How the density of GaInAsN (P3m1) responds to biaxial strain in the (11-20) plane

At which biaxial strain in the (11-20) plane does GaInAsN (P3m1) have a density of 6.00 g/cm³, to within 0.01 g/cm³? We address this with PBEsol calculations in Quantum ESPRESSO 7.5. Only the settings -1, -0.5, 0, +0.5 and +1 % were available for the runs.

The first run, at 0 %, gives 6.04 g/cm³. The value obtained so far is too high. Since stretching a crystal usually lowers its density, the search moves to +0.5 %. This run gives 6.00 g/cm³. The result falls within the tolerance. In total, the search took two runs.